**Search for the pressure that gives Al12CuAgIr2 (P3m1) a target density**

The question is at which pressure the density of Al12CuAgIr2 (P3m1) reaches 5.855 g/cm³, within 0.050 g/cm³. Calculations with PET-MAD-S 1.6 in UPET answer it. The set of accessible settings is limited to 0, 5, 10, 15 and 20 GPa.

A first run at 0 GPa gives 5.768 g/cm³.

The current value is too low. It is known that pressure raises the density. The next setting is chosen on that basis. The run uses 5 GPa. It gives 6.008 g/cm³. The search ends without a match. The target, 5.855 g/cm³, falls between the results for 0 GPa and 5 GPa. These two settings are adjacent. Neither lies within the tolerance. The best result is 5.768 g/cm³, obtained with 0 GPa. Interpolating linearly gives about 1.8 GPa.